The lattice parameter c of Ba2SrTi3O9 (Cmmm) is to be brought to 3.9174 Å, within 0.0060 Å, by choice of the pressure. Runs at several settings are calculated with PBEsol in Quantum ESPRESSO 7.5. Runs may be carried out at 0, 5, 10 and 20 GPa, and at no other settings.

First, 0 GPa is tried. This gives 3.9495 Å. Because pressure usually shortens the lattice parameters, a value that is too high indicates on which side the next setting should lie. The setting 10 GPa was taken and yielded 3.8850 Å.

From a straight line through the last two results, the target is expected near 5.0 GPa. The run is made at 5 GPa and gives 3.9155 Å. The target of 3.9174 Å is reached within the tolerance. No further settings were tried.